The target is a mean nearest-neighbour distance of 2.2020 Å for Al2BP3 (I-4m2), within 0.0005 Å. I varied the strain along [100] under uniaxial stress and calculated each setting with PBEsol in Quantum ESPRESSO 7.5. The runs are limited to -1, -0.5, 0, +0.5 and +1 %.

At +1 %, the first result is 2.2035 Å.

The current value is too high. The relevant fact here is that stretching a crystal usually moves its atoms apart. Following it, the next setting is +0.5 %. That run gives 2.2020 Å.

At +0.5 % I get 2.2020 Å, which is within tolerance. That ends the search after two runs.